Share of P replaced by As required for a target volume per atom in BP (zinc blende)

The aim was a volume per atom of 11.69 Å³ for BP (zinc blende), with a tolerance of 0.10 Å³, reached by varying the share of P replaced by As. All runs were done in VASP at the r2SCAN level. Runs were available for 0, 25, 50, 75 and 100 %, and only for these.

The first run, at 50 %, gave 12.63 Å³. Too high so far. The direction could not be told from one run, so a run at 25 % was added, which gave 12.12 Å³. A straight line through the last two runs reached the target at about 4 %. The nearest available setting was 0 %, which gave 11.64 Å³. This was within the tolerance, and the search ended after three runs.